# Finding a crystal with a chosen work function among single layers that contain tellurium

To find which of 8 single layers that contain tellurium has a work function of 5.32 eV within 0.05 eV, candidates are calculated one at a time with revPBE in GPAW. Earlier calculations provide the mean nearest-neighbour distance for all candidates, shown in the table.

| candidate | mean nearest-neighbour distance (Å) |
|---|---|
| PtWTe4 | 2.75 |
| TiTe2 | 2.80 |
| ReTe2 | 2.71 |
| NbTe2 | 2.82 |
| Ga2Te2Se | 2.76 |
| ReWTe4 | 2.71 |
| ZrSnTe4 | 2.94 |
| In2Te3 | 2.97 |

For single layers that contain tellurium, earlier results suggest that the work function is mostly larger where the mean nearest-neighbour distance is larger. The choice of candidates follows this trend. The calculation for ReWTe4, the first candidate, gives 4.25 eV. The result is below the target. The next candidate, ZrSnTe4, has a larger mean nearest-neighbour distance of 2.94 Å and gives 5.23 eV. A linear estimate places the target at a mean nearest-neighbour distance of about 2.96 Å. The nearest candidate still available is In2Te3, with 2.97 Å, and its result is 5.34 eV. That matches the target of 5.32 eV, and the search stops with this crystal.